The search is for one of 14 crystals that contain scandium with an effective hole mass of 1.36 mₑ, give or take 0.05 mₑ. Each candidate is calculated in turn with PBEsol in CP2K. The crystal structures were relaxed beforehand with r2SCAN, a different method from the one used for these values.

We can start from earlier results, which give the following values of band gap for the candidates.

| candidate | structure | band gap (eV) |
|---|---|---|
| Y3Sc3Ta2O14 | C2 | 3.52 |
| LaScSe3 | Pnma | 1.30 |
| LuYSc2O6 | Imm2 | 3.31 |
| LuScO3 | R3 | 4.28 |
| Sc3In2N5 | R3m | 1.00 |
| Sc2AlGaO6 | R3 | 4.29 |
| Ca2ScNbO6 | P4/mmm | 1.35 |
| Sc2O3 | P-3m1 | 3.38 |
| LuYSc2Ta4O16 | C2 | 3.79 |
| KScTi2O6 | Amm2 | 2.34 |
| Sc5GaN6 | Amm2 | 0.70 |
| KScHf2O6 | Amm2 | 3.37 |
| ScNbO4 | P-4m2 | 1.78 |
| LuScAl2S6 | P2_1/c | 0.84 |

Previous results give us a rule of thumb for crystals that contain scandium. When their band gap is larger, their effective hole mass is mostly larger too, and this guides the choice.

The first candidate is ScNbO4, with an effective hole mass of 1.27 mₑ. Since the value falls short, we look for a larger band gap and choose LuYSc2O6, with 3.31 eV. Its result is 1.07 mₑ. LuYSc2O6 breaks the rule of thumb. Its result lies further from the target, which shows that the band gap alone does not decide the outcome. Since the value falls short, we look for a larger band gap and choose LuScO3, with 4.28 eV. Its result is 1.36 mₑ. This crystal fits the target of 1.36 mₑ, and the search ends here.